Biaxial strain in the (11-20) plane as a means of setting the minimum direct gap of Al3InO6 (R3)

For Al3InO6 (R3), we seek the biaxial strain in the (11-20) plane that brings the minimum direct gap to 3.57 eV, allowing a deviation of 0.02 eV. The values come from VASP 6.6.1 calculations with PBEsol. Calculations are available at -1.5, 0, +1.5 and +3 % and at no other settings.

A first calculation is made at 0 % and returns 3.72 eV.

With only one value, and that one above the target, the direction of the next step is not yet known. A run at -1.5 % is therefore added, giving 3.80 eV.

Fitting a straight line to the last two runs gives an estimate of about +2.8 % for the target. With +3 % as the nearest available setting, the result is 3.37 eV.

According to a straight line through the two most recent results, the target lies at about +0.9 %. Since the nearest setting available is +1.5 %, the next run is made there and gives 3.56 eV.

Here the result agrees with the target of 3.57 eV to within the tolerance, and the search closes after four runs.